## Which of the crystals that contain oxygen has the wanted band gap

This search goes through 11 crystals that contain oxygen to find one with a band gap of 7.2 eV, within 0.3 eV. Candidates are calculated one by one with GLLB-SC, using GPAW. The structures used here are not relaxed with the same method. They were relaxed earlier with r2SCAN+D3(BJ).

Below, the candidates are listed together with their mean atomic mass, which is known beforehand.

\begin{tabular}{lr}
\hline
candidate & mean atomic mass (u) \\
\hline
Sb2O3 (Fd-3m) & 58.30 \\
Bi2O3 (Fd-3m) & 93.19 \\
AgCNO (P2\_1/m) & 37.47 \\
H2O (P4\_2nm) & 6.00 \\
ZnSn5O6 (Pmm2) & 62.91 \\
ZnH2O2 (P-3m1) & 19.88 \\
BaO (P4/nmm) & 76.66 \\
ScHO2 (Cmc2\_1) & 19.49 \\
PtO2 (CdI2 type) & 75.69 \\
H2SeO3 (P1) & 21.50 \\
CdSnO2 (P4mm) & 65.78 \\
\hline
\end{tabular}

Among crystals that contain oxygen, a higher mean atomic mass mostly goes with a smaller band gap, as earlier results show. We use this to choose among the candidates.

The first calculation is for ZnSn5O6 and gives 0.6 eV. This is too low, so the next candidate should have a lower mean atomic mass. We take H2O, whose mean atomic mass is 6.00 u. It gives 9.8 eV. Linear estimate: a mean atomic mass of about 22.08 u. Nearest candidate left: H2SeO3, with 21.50 u. Result: 7.1 eV. The result lies within the tolerance around the target, which makes this crystal the answer to the search.